Screening crystals that contain niobium for a chosen band gap

Among 13 crystals that contain niobium, I searched for one with a band gap within 0.090 eV of 2.373 eV, calculating the candidates one at a time with AM05 in SIESTA 5.4.2. Before the calculations, the crystal structures had been relaxed with PBE.

The known mean atomic mass of the candidates is as follows.

```
candidate         mean atomic mass (u)
NbInSn2O6 (Amm2)                  54.1
NbReSi (P-62m)                   102.4
Ba2NbInO6 (Amm2)                  57.8
TiNbC2 (R-3m)                     41.2
ZrHf2NbO8 (Pmm2)                  55.8
Sr2NbInO6 (Amm2)                  47.9
Na2TaNbO6 (P4/m)                  41.6
Nb2C (CdI2 type)                  65.9
TaNbC2 (P-6m2)                    74.5
Nb3AsP2 (Imm2)                    69.3
Ba2LaNbO6 (C2/m)                  60.2
LiNbO3 (R-3c)                     29.6
NbAlO4 (P-4m2)                    30.6
```

For crystals that contain niobium, earlier results indicate that a higher mean atomic mass mostly goes with a smaller value of band gap, and I chose the candidates with this in mind. A first run for Nb3AsP2 gives 0.000 eV. The result lies below the target, so the next candidate was NbAlO4, with a lower mean atomic mass of 30.6 u. Its result is 2.067 eV. Too low, so I looked for a lower mean atomic mass and took LiNbO3 (29.6 u). The result is 2.356 eV. This crystal is the one I was looking for.